Calculations with PBE+D3(BJ) in VASP 6.6.1 serve to determine the biaxial strain in the (0001) plane at which V2SeS3 (P-6m2) reaches a maximum atomic spin moment of 0.76 μB, within 0.01 μB. Calculations can be carried out only at the following settings: -1.5, 0, +1.5 and +3 %.

At 0 %, the first run gives 0.74 μB.

Too low so far. With only one run the direction is unknown, so +1.5 % is tried next and gives 0.79 μB.

No setting meets the tolerance. The target of 0.76 μB lies between the results for 0 % and +1.5 %, which are neighbouring settings, but neither result is close enough. The closest is 0 %, with 0.74 μB. A straight line between the two results reaches the target at about +0.6 %.